Which biaxial strain in the (110) plane gives the wanted strain normal to the plane for Te (Pm-3m)

To find the biaxial strain in the (110) plane that gives Te (Pm-3m) a strain normal to the plane of −1.5 % (within 0.3 %), I ran VASP 6.6.1 with PBEsol at several settings. Keep in mind that the settings are limited to -1.5, -0.75, +0.75 and +1.5 %.

First I tried −1.5 %. The result was 1.6 %. The value is too high. From physics, a crystal that is stretched in a plane usually gets thinner across it. So the next run uses −0.75 %. The result is 0.8 %.

A linear estimate from the last two runs puts the target near +1.41 %. I used +1.5 %, the closest setting available. The result was −2.2 %. Drawing a straight line through the last two points gives about +0.97 %. The closest I could run was +0.75 %, which gave −0.9 %. No setting hits the target. +0.75 % and +1.5 % sit next to each other, and −1.5 % falls between their results. Neither is close enough. The best is +0.75 % at −0.9 %. Linear interpolation puts the target at about +1.10 %.